## Screening sheets that contain oxygen for a target electron affinity

Which of 8 sheets that contain oxygen reaches an electron affinity of 2.45 eV within 0.06 eV? We answer this by calculating each candidate in turn with LDA in GPAW. The structures come from a prior relaxation with r2SCAN+rVV10. The table below lists the band gap of every candidate from earlier calculations.

<table>
<tr><th>candidate</th><th>band gap (eV)</th></tr>
<tr><td>PbO</td><td>2.3</td></tr>
<tr><td>MoO3</td><td>1.8</td></tr>
<tr><td>HfSnO3</td><td>2.5</td></tr>
<tr><td>SnO</td><td>2.1</td></tr>
<tr><td>CdH2O2</td><td>1.9</td></tr>
<tr><td>B2O3</td><td>4.7</td></tr>
<tr><td>SnPHO3</td><td>3.6</td></tr>
<tr><td>GeO</td><td>1.2</td></tr>
</table>

The search draws on earlier results for sheets that contain oxygen, in which the electron affinity is mostly smaller where the band gap is larger.

The search starts with PbO and yields 2.74 eV.

The result exceeds the target. We therefore pick HfSnO3, whose band gap is larger at 2.5 eV, and obtain 2.76 eV.

With HfSnO3, the value moves away from the target despite the rule of thumb. The band gap is thus not the only factor, and we go on. Since the value lies above the target, we choose a larger band gap and calculate SnPHO3 (3.6 eV), which gives 2.44 eV.

The search therefore ends with this crystal after three runs.